**Adjusting biaxial strain in the (10-10) plane in Al2SbAs (R3m) until the density matches the target**

I want to find the biaxial strain in the (10-10) plane at which the density of Al2SbAs (R3m) reaches 3.985 g/cm³, within 0.007 g/cm³, using LDA calculations in CP2K 2026.2. For this, I am restricted to runs at 0, +0.8, +1.6 and +2.4 %.

Run 1 at 0 %: 4.114 g/cm³. The current value is too high, and stretching a crystal usually lowers its density. That points me to +0.8 %, which came out at 4.070 g/cm³. By a straight line through the last two results, the target lies at about +2.35 %. I ran the nearest setting, +2.4 %, and got 3.982 g/cm³. Close enough to 3.985 g/cm³. Search done.